# Distance to the site's neighbours of TaCu3S4 (P-43m) tuned by share of S replaced by Cl

Calculations with SevenNet-l3i5 in SevenNet were used to find the share of S replaced by Cl that brought the distance to the site's neighbours of TaCu3S4 (P-43m) to 2.782 Å, within 0.020 Å. Only the settings 0, 6.25, 12.5 and 25 % were available for runs.

Started at 6.25 %. Result: 2.686 Å.
Since the value was too low and one run gave no direction, the next run was placed at 12.5 %. Result: 2.730 Å.
A linear estimate placed the target at about 19.9 %. The run was made at 25 % instead, as the nearest possible setting, and gave 2.819 Å.
Neither 12.5 % nor 25 % gave a result within the tolerance, although the target of 2.782 Å fell between them and no setting lay between the two. The nearest result was 2.819 Å, from 25 %. Interpolating linearly between them gave an estimate of about 19.8 %.

Runs, in the order made:

```
share replaced (%)	mean distance to neighbours (Å)
6.25	2.686
12.5	2.730
25	2.819
```